### Screening films that contain gallium by work function

Which of 9 films that contain gallium has a work function of 3.8 eV, to within 0.1 eV? The work function is calculated for one candidate at a time, with PBEsol in VASP. For each candidate the mean nearest-neighbour distance is known from earlier work, and the values are shown below.

```json
[
  {"candidate": "Lu2MgGa(110)", "crystal structure": "Heusler", "film": "5.0 Å", "mean nearest-neighbour distance (Å)": 2.9489},
  {"candidate": "V4GaS8(001)", "crystal structure": "F-43m", "film": "9.6 Å", "mean nearest-neighbour distance (Å)": 2.2621},
  {"candidate": "Ti3AlGaGe(100)", "crystal structure": "–", "film": "8 Å, Ge at the surface", "mean nearest-neighbour distance (Å)": 2.7505},
  {"candidate": "GaRu2P(100)", "crystal structure": "P2_1", "film": "9.4 Å", "mean nearest-neighbour distance (Å)": 2.3285},
  {"candidate": "AlGaAu(110)", "crystal structure": "–", "film": "11 Å, Al at the surface", "mean nearest-neighbour distance (Å)": 2.5760},
  {"candidate": "Ga2InB2P5(100)", "crystal structure": "I-4m2", "film": "5.4 Å", "mean nearest-neighbour distance (Å)": 2.1457},
  {"candidate": "GaP(001)", "crystal structure": "rock salt", "film": "5.1 Å", "mean nearest-neighbour distance (Å)": 2.4377},
  {"candidate": "Al2GaNi2(11-20)", "crystal structure": "P3m1", "film": "6.0 Å", "mean nearest-neighbour distance (Å)": 2.3906},
  {"candidate": "Al3GaSb4(11-20)", "crystal structure": "R3m", "film": "6.5 Å", "mean nearest-neighbour distance (Å)": 2.6619}
]
```

To guide the choice, we rely on earlier results for films that contain gallium: where the mean nearest-neighbour distance is larger, the work function is mostly smaller.

We start with Ti3AlGaGe(100). Its work function is calculated to be 4.0 eV.

This is too high, so the next candidate should have a larger mean nearest-neighbour distance: Lu2MgGa(110), with 2.9489 Å. It gives 3.8 eV.

As this falls within the tolerance, the search ends with this crystal, after two runs in total.